# Finding the pressure that gives Sr2ZrRuO6 (P4/mmm) the density we want

So, for Sr2ZrRuO6 (P4/mmm): which pressure brings its density to 5.93 g/cm³, to within 0.02 g/cm³? We'll work it out with r2SCAN, using VASP 6.6.1. The runs are limited to 0, 4, 8 and 16 GPa, with nothing in between.

Starting at 0 GPa, we get 5.79 g/cm³.

So far the result is too low. The physics helps here: pressure raises the density. Following that, we pick 4 GPa, which comes out at 5.92 g/cm³.

This is close enough to 5.93 g/cm³, within the tolerance, so the search is done after two runs.